Goal: one of 9 crystals that contain mercury with a maximum zone-centre phonon frequency without LO shift of 262.7 cm⁻¹, within 20.0 cm⁻¹. Candidates are calculated singly with PBEsol in the unnamed code.

I list below the known mean nearest-neighbour distance of the candidates, as obtained in earlier calculations.

```
candidate   structure  mean nearest-neighbour distance (Å)
Nb2Hg2O7        Fd-3m                                 2.05
Hg5TeSeS3         R3m                                 2.59
ZnHg4S5         I-4m2                                 2.48
Y4InAgHg2        R-3m                                 3.13
Ba2FeHgS4      P4/mmm                                 2.51
LuHg        CsCl type                                 3.11
Mg2CdHg3O6       C2/m                                 2.02
Hg5Te2Se3         R3m                                 2.68
Hg3TeSeS         Imm2                                 2.64
```

For crystals that contain mercury, earlier results link a larger mean nearest-neighbour distance to a lower value of maximum zone-centre phonon frequency without LO shift in most cases. I pick candidates with this in mind.

1. My first run is for Mg2CdHg3O6, and the result is 656.3 cm⁻¹.
2. That is too high, so I take a crystal with a larger mean nearest-neighbour distance next: Hg3TeSeS, whose mean nearest-neighbour distance is 2.64 Å. It gives 218.9 cm⁻¹.
3. A straight line through the last two results puts the target at a mean nearest-neighbour distance of about 2.58 Å. Of the candidates left, Hg5TeSeS3 comes nearest, with 2.59 Å, and it gives 267.7 cm⁻¹.

The result lies within the tolerance, so this crystal is the one sought.